# Selection of a crystal by density from crystals of space group P3m1 that contain sulfur

Which of 11 crystals of space group P3m1 that contain sulfur has a density of 4.30 g/cm³, within 0.07 g/cm³, is determined with PET-OMat-S in UPET, the density being calculated for one candidate at a time.

The mean atomic mass of each candidate is already known and is listed below.

<table>
<tr><th>candidate</th><th>mean atomic mass (u)</th></tr>
<tr><td>Cd2HgTe2S</td><td>118.78</td></tr>
<tr><td>Cd4Hg2Se3S3</td><td>98.66</td></tr>
<tr><td>Zn2Cd2TeS3</td><td>72.42</td></tr>
<tr><td>Zn4TeSe2S</td><td>72.39</td></tr>
<tr><td>Zn3CdSeS3</td><td>60.46</td></tr>
<tr><td>Cd6Te3Se2S</td><td>103.94</td></tr>
<tr><td>Zn2CdS3</td><td>56.56</td></tr>
<tr><td>Mg2ZnTe2S</td><td>66.88</td></tr>
<tr><td>Cd3Hg3TeS5</td><td>102.24</td></tr>
<tr><td>Zn5CdSeS5</td><td>56.55</td></tr>
<tr><td>Zn2HgSeS2</td><td>79.07</td></tr>
</table>

It is known from earlier results for crystals of space group P3m1 that contain sulfur that the density is mostly higher when the mean atomic mass is higher. The search is directed accordingly.

A density of 5.33 g/cm³ is obtained for the first candidate, Cd6Te3Se2S. The value lies above the target. The next candidate, Zn2Cd2TeS3, has a lower mean atomic mass (72.42 u) and yields 4.76 g/cm³. The result exceeds the target, and a candidate with a lower mean atomic mass is therefore chosen, namely Zn3CdSeS3 (60.46 u). It yields 4.47 g/cm³. This is too high, so a crystal with a lower mean atomic mass is taken next: Zn5CdSeS5, with 56.55 u. It gives 4.33 g/cm³. The target is met by this crystal, so no further candidates are examined.